### Finding the biaxial strain in the (001) plane that gives GeO2 (rutile) a chosen volume per atom

At what biaxial strain in the (001) plane does the volume per atom of GeO2 (rutile) reach 10.016 Å³, to within 0.030 Å³? We answer this with CHGNet 0.3.0 calculations in the chgnet package. Since calculations could be done at -2, -1, 0, +1 and +2 % only, the question must be answered among these values.

The search opens with a run at 0 %, which gives 9.740 Å³. Because stretching a crystal usually gives it more volume and the current value is too low, the search moves to +1 %. The result there is 9.873 Å³. A straight line through the last two runs reaches the target at about +2.1 %. The nearest available setting is +2 %, which gives 10.016 Å³. This lies within the tolerance, so 10.016 Å³ counts as reached after three runs in total.